Which biaxial strain in the (111) plane gives Na2Se (antifluorite) the volume per atom we want?

I want the volume per atom of Na2Se (antifluorite) to come to 26.18 Å³, within 0.03 Å³, and I search for the biaxial strain in the (111) plane that achieves this with PET-OMAD-S calculations in UPET 0.3.1. Keep in mind that the calculations cover just -0.5, 0, +0.5 and +1 %. Values in between were not computed.

I start at 0 % and get 26.00 Å³. With the value too low, I look at what we know: stretching a crystal usually gives it more volume. This points me to +0.5 %, and that run gives 26.17 Å³. This is within the tolerance of the target, so I stop here after two runs.